# A worked search through crystals that contain nickel for a given density of states near the Fermi level

Here it is shown how one of 13 crystals that contain nickel can be found with a density of states near the Fermi level within 0.04 states/eV per atom of 1.00 states/eV per atom. Each calculation is made with vdW-DF-cx in SIESTA and covers a single candidate. The structures were not relaxed in these calculations. They had already been relaxed with PBE.

The mean atomic mass of each candidate is already known and is listed in the following table.

| candidate | structure | mean atomic mass (u) |
|---|---|---|
| NiSi | P2_13 | 43.39 |
| NiPd | Pmmn | 82.56 |
| NiO | rock salt | 37.35 |
| CoNi3Pd2 | Amm2 | 74.64 |
| InNi2Bi | Pmn2_1 | 110.30 |
| Fe3Ni4Hg | Pmmm | 75.36 |
| Mn3Ni3Ge2 | Amm2 | 60.77 |
| Al5CoNi4 | P4/m | 42.86 |
| Ni2SiGe | Pmm2 | 54.53 |
| CoNiPt | P2/m | 104.24 |
| FeNi3 | Cu3Au type | 57.98 |
| Al2NiRu | P4/mmm | 53.43 |
| Ni4Si3Ge | R3 | 48.96 |

In earlier results for crystals that contain nickel, crystals with a higher mean atomic mass mostly showed a higher density of states near the Fermi level. Candidates are therefore picked with this trend in mind.

The first candidate is NiPd, for which a density of states near the Fermi level of 1.68 states/eV per atom is obtained. This result is too high, so a crystal with a lower mean atomic mass is chosen next: Ni4Si3Ge, whose mean atomic mass is 48.96 u. It gives 0.36 states/eV per atom. A linear estimate from the last two results gives a mean atomic mass of about 65.25 u for the target. Among those left, Mn3Ni3Ge2 is nearest with 60.77 u. It gives 1.00 states/eV per atom. The target, 1.00 states/eV per atom, is met within the tolerance, so the search ends with this crystal after three runs.